Change in volume per atom as a selection criterion for point defects in crystals that contain tellurium

The 9 point defects in crystals that contain tellurium considered here are calculated one at a time with PET-OMAD-S in UPET, until one gives a change in volume per atom of 2.28 % within 0.07 %. The distance to the site's neighbours of each candidate is known from earlier calculations and is listed below.

| candidate | crystal structure | defect | mean distance to neighbours (Å) |
|---|---|---|---|
| Ge2TeS | Cm | P-doped, −2% biaxial strain in the (100) plane, cell of 36 atoms | 2.50 |
| CdCu2SnTe2S2 | Fmm2 | 20% Ga | 2.51 |
| HgZnTe2 | P-4m2 | 6.25% Bi | 2.72 |
| Sn3Pb3Te4Se2 | C2/m | 16.7% In | 3.07 |
| CdPbTeSe | R3m | 25% Cl | 3.08 |
| Tl2BiSbTe4 | P-1 | Zn-doped, cell of 32 atoms | 3.14 |
| Bi2Sb2Te3Se3 | C2/m | I-doped, cell of 30 atoms | 3.19 |
| Cd3TeSe2 | P3m1 | 25% P | 2.55 |
| Cd3Hg3TeSe5 | P3m1 | 11.1% In | 2.74 |

Within point defects in crystals that contain tellurium, earlier work shows that a larger change in volume per atom is mostly found together with a larger distance to the site's neighbours, and candidates are chosen accordingly. The search begins with P-doped Ge2TeS, which gives -0.63 %. With the result below the target, Zn-doped Tl2BiSbTe4 follows, having a distance to the site's neighbours of 3.14 Å, which is larger. Its result is -0.05 %. The value lies below the target, so I-doped Bi2Sb2Te3Se3, whose distance to the site's neighbours of 3.19 Å is larger, is calculated next, giving 2.29 %. With the target of 2.28 % met within the tolerance, the search ends here, after three runs, with this crystal.